Searching crystals that contain aluminium for a wanted formation energy

Which of 11 crystals that contain aluminium has a formation energy of −0.26 eV/atom, within 0.03 eV/atom? We calculate the formation energy for one candidate at a time, with TM in VASP.

We start from the volume per atom values of the candidates, which come from earlier calculations:

| candidate | volume per atom (Å³) |
|---|---|
| AlSb (P4_2/mnm) | 30.47 |
| Al5Ni (I4/mcm) | 15.22 |
| Al2Ru (Fddd) | 13.67 |
| AlIrWMo (Pmmm) | 14.76 |
| Al5Ru (I4/mcm) | 16.22 |
| Sc2AlInN4 (Cmmm) | 11.00 |
| TiAl (Pmma) | 15.86 |
| AlMo3 (Fm-3m) | 15.24 |
| AlFe3 (Fm-3m) | 11.45 |
| AlPd3 (Cu3Au type) | 14.35 |
| AlCuPt2 (P4/mmm) | 13.57 |

Earlier results for crystals that contain aluminium show that those with a larger volume per atom mostly have a higher formation energy. We use this to guide the choice.

The first candidate is AlCuPt2, with a formation energy of −0.68 eV/atom. Since the value is too low, the next candidate has a larger volume per atom: TiAl with 15.86 Å³, giving −0.38 eV/atom. Draw a straight line through the last two results: it reaches the target at a volume per atom of about 16.78 Å³. Among those left, Al5Ru with 16.22 Å³ is nearest. Its result is −0.26 eV/atom. This is the crystal we were looking for.